Here the question is which crystal among 8 crystals of space group C222 reaches a Young's modulus of 157.6 GPa, within 6.0 GPa. We calculate the Young's modulus candidate by candidate with rigid-ion Morse in LAMMPS 22 Jul 2025.

The table below lists the mean nearest-neighbour distance of every candidate, taken from earlier calculations.

```
candidate,mean nearest-neighbour distance (Å)
Zr2GeO6,1.8450
Zr3TiO8,2.0222
Ti3SnO8,1.9239
Ti2SnO6,1.7941
ZrGe2SnO8,1.9113
Zr2TiSnO8,2.0088
ZrTi3O8,1.9254
Ti2GeO6,1.7438
```

Since earlier results for crystals of space group C222 show that those with a larger mean nearest-neighbour distance mostly have a higher Young's modulus, we let the mean nearest-neighbour distance guide our choice.

As a first candidate we take Zr2GeO6, which gives 22.9 GPa. That falls short of the target, so we move to Zr2TiSnO8, which has a larger mean nearest-neighbour distance of 2.0088 Å. The calculation gives 191.6 GPa. Because the value is above the target, we look for a smaller mean nearest-neighbour distance and take ZrTi3O8 (1.9254 Å). Its result is 158.8 GPa. This crystal is therefore the one we were looking for, and the search ends here.